Selecting among crystals of space group R3 that contain oxygen by mean nearest-neighbour distance

There are 12 crystals of space group R3 that contain oxygen to choose from. The aim is a mean nearest-neighbour distance of 2.028 Å, within 0.007 Å. Candidates are calculated one after the other with SevenNet-l3i5 in SevenNet. Before the search, the mean atomic mass is known for all candidates. Here are the values.

```
candidate	mean atomic mass (u)
LuGa2InO6	53
ZrTiMn2O6	34
KLiTaNbO6	42
ScTiBi2O6	61
ScAl2GaO6	26
MgCdGeSnO6	42
Li2GeTeO6	31
LuSc2AlO6	39
MgZn3Cd2O6	45
Lu3GaO6	69
Al2GaInO6	33
VAl6GaO12	24
```

Earlier results for crystals of space group R3 that contain oxygen help here. In them, mean atomic mass and mean nearest-neighbour distance mostly increase together. The choice of candidate follows from this. The first crystal tried is ScTiBi2O6. The result is 2.091 Å. The value is too high. We therefore choose a crystal with a lower mean atomic mass. That crystal is MgZn3Cd2O6, with 45 u. It gives 2.028 Å. This is within the tolerance of the target. This crystal is the one we were looking for.